Among 11 crystals of two elements, we look for one with a band gap of 7.84 eV within 0.30 eV. mTASK calculations in VASP handle one candidate after the other. All structures use geometries that r2SCAN relaxed beforehand. The mean atomic mass is available in advance for every candidate and appears in the table below.

| candidate | structure | mean atomic mass (u) |
|---|---|---|
| Ag5Sn | R32 | 110 |
| NbB2 | P6/mmm | 38 |
| ZnS | zinc blende | 49 |
| TiO2 | rutile | 27 |
| ZnO2 | Pa-3 | 32 |
| MgO | rock salt | 20 |
| PbSe2 | Fd-3m | 122 |
| CaF2 | fluorite | 26 |
| CaTe | NiAs type | 84 |
| TiO2 | I4_1/amd | 27 |
| CdO | wurtzite | 64 |

The search draws on a trend from earlier results: crystals of two elements with a higher mean atomic mass mostly have a smaller band gap.

First, we calculate Ag5Sn and obtain 0.00 eV. Too low, so we choose TiO2 (I4_1/amd), whose mean atomic mass is lower at 27 u. Its result is 3.18 eV. The result falls short of the target. We pick MgO, with a lower mean atomic mass of 20 u, and obtain 7.67 eV. The result falls within the tolerance of the target, so this crystal is the one sought, found after three runs.